The task is to find, among 10 crystals that contain cadmium, one with a density of states near the Fermi level of 0.150 states/eV per atom, within 0.020 states/eV per atom. Candidates are calculated one by one with LDA (VWN) in FLEUR MaX-R8.1. The atomic positions and cells were relaxed with r2SCAN before this step. The mean atomic mass is known for all of them. It is listed below.

```
candidate  structure  mean atomic mass (u)
Hf5Cd          P-62m                 167.5
InCdCuO3        P3m1                  56.5
HgCdSe2       P4/mmm                 117.7
CdHgS2        P4/mmm                  94.3
Cd2SeS          R-3m                  84.0
Cd4SeS3         C2/m                  78.1
Cd3SnTe4      P4/mmm                 120.8
SrCd       CsCl type                 100.0
Mg2CdH6        Fm-3m                  18.6
Cd3SeO2        P-3m1                  74.7
```

Among crystals that contain cadmium, earlier results link the two properties. When the mean atomic mass is higher, the density of states near the Fermi level is mostly higher. The choice follows this.

Start with CdHgS2. Result: 0.286 states/eV per atom. The result is above the target. So the next pick is Cd3SeO2, with a lower mean atomic mass of 74.7 u. It gives 0.141 states/eV per atom. This crystal matches the target 0.150 states/eV per atom. The search stops after two runs.